At which pressure does the band gap of WMoO6 (Amm2) reach 1.384 eV, within 0.007 eV? This is answered with PBEsol calculations in Quantum ESPRESSO 7.5. Structural relaxation was done first, with PBE, and the calculations here were run on the resulting structures. Possible runs are restricted to the settings 0, 1.5, 3, 4.5 and 6 GPa.

We start at 3 GPa and obtain 1.294 eV. This is too low, and one run does not show which way to go, so a second run is made at 0 GPa. It gives 1.387 eV. Since this lies within the tolerance, the setting is accepted and the search ends. For exactly 1.384 eV, interpolation between the runs suggests a setting of about 0.10 GPa.